To identify which of 8 crystals that contain oxygen had an elastic constant C44 of 84 GPa within 3 GPa, the candidates were calculated individually with r2SCAN in VASP 6.6.1. Values of the formation energy for each candidate were available from earlier calculations and are listed in the following table.

```
candidate           formation energy (eV/atom)
Ga2CuAgO4 (P-6m2)                        -1.49
BaCaZr2O6 (P4/mmm)                       -3.55
Rb2TaNbO6 (Fm-3m)                        -2.79
ZrSiO4 (I4_1/amd)                        -3.47
Sr2YFeO6 (Fm-3m)                         -2.74
BaPbO2 (P4/mmm)                          -1.93
KLaSn2O6 (P4/mmm)                        -2.41
Ba2TiMoO6 (Fm-3m)                        -3.05
```

Earlier work on crystals that contain oxygen had shown a general tendency for a higher formation energy to accompany a lower elastic constant C44, and the search followed this tendency. The first calculation, for Rb2TaNbO6, yielded 117 GPa. The value lay above the target, so the search moved to a higher formation energy. For BaPbO2, with -1.93 eV/atom, the calculation gave 36 GPa. A linear estimate based on the last two results gave a formation energy of about -2.44 eV/atom. The candidate KLaSn2O6, with -2.41 eV/atom, was closest and resulted in 85 GPa. With this result the search was complete, as the crystal met the target.